Using rVV10 in Quantum ESPRESSO 7.5, I looked for the pressure at which the lattice parameter a of Si7Ge2C5 (R3m) equals 3.064 Å to within 0.002 Å. I could only run the calculations at 0, 1, 2 and 4 GPa, so the answer has to come from those settings.

I began with 0 GPa, which gives 3.072 Å. So far the value was too high. It is well established that pressure usually shortens the lattice parameters, so the next setting to try was 2 GPa, and it gave 3.056 Å. Fitting a straight line to the last two runs points to about 1.0 GPa. The nearest setting, 1 GPa, gives 3.064 Å. That is close enough to the target of 3.064 Å, so the search ends after three runs.